Among 8 films that contain arsenic, a crystal with an electron affinity of 4.51 eV, to within 0.02 eV, was sought. Candidates were calculated one after another with r2SCAN, using the unnamed plane-wave code. The atomic positions and cell shapes were taken from an earlier relaxation with PBE.

The following table records the band gap of the candidates, taken from calculations made earlier.

| candidate | crystal structure | film | band gap (eV) |
|---|---|---|---|
| In4SbAs3(11-20) | P3m1 | 11.1 Å | 0.86 |
| AlBAs2(11-20) | R3m | 16.7 Å | 0.52 |
| In5AsN4(100) | Imm2 | 5.5 Å | 0.60 |
| Ga2SbAs(11-20) | R3m | 8.5 Å | 1.02 |
| Ga2InAs3(010) | Imm2 | 6.2 Å | 0.45 |
| In2AsP(11-20) | R3m | 10.7 Å | 1.11 |
| CuAsS(010) | Pnma | 5.7 Å | 1.11 |
| InAs(110) | zinc blende | 15.3 Å | 0.67 |

Earlier work on films that contain arsenic had shown a general tendency for a larger band gap to accompany a smaller electron affinity, and the search followed this tendency.

1. The first calculation, for Ga2InAs3(010), yielded 4.79 eV.
2. To lower the result, a candidate with a larger band gap was selected, namely InAs(110) (0.67 eV). It gave 4.42 eV.
3. A linear estimate based on the last two results gave a band gap of about 0.62 eV. The candidate In5AsN4(100), with 0.60 eV, was closest and resulted in 4.51 eV.

The value agreed with the target of 4.51 eV, so this crystal was taken as the one sought.